## Finding the biaxial strain in the (001) plane that gives WMoO6 (Amm2) a chosen maximum zone-centre phonon frequency without LO shift

The aim here is to find the biaxial strain in the (001) plane at which WMoO6 (Amm2) has a maximum zone-centre phonon frequency without LO shift of 940.90 cm⁻¹, within 6.00 cm⁻¹. The maximum zone-centre phonon frequency without LO shift was calculated with PBEsol in the unnamed code. Runs could be performed only at -2, -1, 0, +1 and +2 %.

The first run, at 0 %, gives 968.30 cm⁻¹. The value is above the target. Since one run alone cannot tell us which way to go, we tried -1 % next and obtained 996.52 cm⁻¹.

Fitting a straight line to the last two points gives an estimate of about +1.0 %. The next run is at the nearest available setting, +1 %, and gives 938.31 cm⁻¹. This is within the tolerance, so the search is complete.